Al2Ga2GeO8 (C2/m): setting the band gap by varying the strain along [001] under uniaxial stress

The question is at which strain along [001] under uniaxial stress the band gap of Al2Ga2GeO8 (C2/m) reaches 2.922 eV, within 0.007 eV. This is answered by calculations with PBEsol in ABINIT 10.8.3. The available settings are limited to -1, 0, +1 and +2 %.

The initial run was done at -1 % and yields 3.057 eV. The first run was made at an extreme of the available settings, and its result was too high. Only settings on one side therefore remain, so +1 % was tried next. This gave 2.976 eV.

The linear estimate based on the last two points is about +2.3 %. Since +2 % is the nearest setting that can be used, it was run next and yields 2.925 eV. With this, the tolerance is satisfied and the search was stopped.

Each of the runs discussed above is collected in the table that follows, ordered as they were run.

| strain (%) | band gap (eV) |
|---|---|
| -1 | 3.057 |
| 1 | 2.976 |
| 2 | 2.925 |